Which of 12 crystals of two elements has an effective electron mass of 0.397 mₑ, within 0.020 mₑ? To find out, I calculated the effective electron mass with PBE+D3(BJ) in SIESTA 5.4.2 for one candidate after another. From earlier calculations I already have the minimum direct gap of every candidate. They are listed here:

```
candidate     structure  minimum direct gap (eV)
Li2Te      antifluorite                     3.41
Li3Bi             Fm-3m                     1.25
K2S        antifluorite                     2.81
SiO2             rutile                     5.03
BP          zinc blende                     3.44
SnS2              Fd-3m                     1.13
SiO2              Fd-3m                     6.22
ZnCl2              R-3m                     4.62
SrF2           fluorite                     7.04
MgF2               Pbcn                     6.97
CaCl2              R-3m                     5.57
ZnF2               Pbcn                     4.01
```

In my earlier results for crystals of two elements, those with a larger minimum direct gap mostly also have a larger effective electron mass. I used this to guide the choice, but only within crystals of two elements. I started with SiO2 (Fd-3m), whose effective electron mass came out as 1.108 mₑ. That is too high, so I moved to a crystal with a smaller minimum direct gap: SnS2, at 1.13 eV. It gave 0.394 mₑ. That is the crystal I was looking for: SnS2, with 0.394 mₑ, found in two runs.